The question here is the biaxial strain in the (111) plane at which the maximum zone-centre phonon frequency without LO shift of SiGe7 (P-43m) comes to 429.97 cm⁻¹, within 1.00 cm⁻¹. It is answered by calculations with Tersoff in LAMMPS. Calculations can be done at -1.6, -0.8, 0, +0.8 and +1.6 % and at no other setting.

A first calculation at 0 % yields 411.31 cm⁻¹. With the value too low and the direction unknown after one run, the next run is at -0.8 %. It yields 420.40 cm⁻¹. A straight line through the last two runs reaches the target at about -1.64 %. The nearest setting available is -1.6 %, which gives 429.64 cm⁻¹. With this value the target of 429.97 cm⁻¹ is met, and no further run is needed.

The table below lists every run described above, in the order in which it was made.

| strain (%) | max. phonon at Γ, no LO shift (cm⁻¹) |
|---|---|
| 0 | 411.31 |
| -0.8 | 420.40 |
| -1.6 | 429.64 |